We have 9 crystals of space group P6_3/mmc and want the one whose density is 8.6 g/cm³, give or take 0.3 g/cm³. Using RPBE in SIESTA, we compute the density candidate by candidate. Here are the candidates with their known mean atomic mass:

| candidate | mean atomic mass (u) |
|---|---|
| SiO2 | 20 |
| TaMn2 | 97 |
| ZrP | 61 |
| HfP | 105 |
| Mg3Cd | 46 |
| Li3As | 24 |
| TiMoN2 | 43 |
| NiSi | 43 |
| TiP | 39 |

Earlier results for crystals of space group P6_3/mmc show that those with a higher mean atomic mass mostly have a higher density. We use this to guide the choice. First up is Mg3Cd, with a density of 3.4 g/cm³. The value is too low. Going to a higher mean atomic mass, the next candidate is TaMn2 at 97 u, giving 12.0 g/cm³. The value is too high. Going to a lower mean atomic mass, the next candidate is ZrP at 61 u, giving 5.4 g/cm³. Let's close this search. Our rule and the runs so far tell us the right crystal should sit between 61 u and 97 u in mean atomic mass. There is no remaining candidate in that interval. Of everything we computed, ZrP came closest, with 5.4 g/cm³.